This page records a search among 11 crystals that contain lead for a maximum zone-centre phonon frequency without LO shift of 332.85 cm⁻¹ (tolerance 20.00 cm⁻¹). Calculations were done one by one with PBE in VASP. The table below gives the mean nearest-neighbour distance of each candidate, taken from earlier calculations.

| candidate | structure | mean nearest-neighbour distance (Å) |
|---|---|---|
| HfTiPb2O6 | P4mm | 2.05 |
| GaPb2BiO6 | Fm-3m | 2.19 |
| SnPbSO2 | P4/mmm | 2.34 |
| Zr2SiPb | Pmn2_1 | 2.76 |
| MgMoPb2O6 | I4/m | 2.09 |
| PbIF | P4/nmm | 2.86 |
| Cs2GePbBr6 | P4/mmm | 3.09 |
| Pb2BrClF2 | P4mm | 2.76 |
| Si3PbC4 | P3m1 | 1.92 |
| Pb4TeSeS2 | P2/m | 3.05 |
| CdAg2Pb | Pmm2 | 3.01 |

For crystals that contain lead, earlier results point to a pattern: a larger mean nearest-neighbour distance usually comes with a lower maximum zone-centre phonon frequency without LO shift. That is what I went by here.

I began with HfTiPb2O6 and got 746.69 cm⁻¹. Too high. I moved to Zr2SiPb, whose mean nearest-neighbour distance is larger at 2.76 Å, and got 323.38 cm⁻¹. This is the crystal I was looking for, so the search ends here.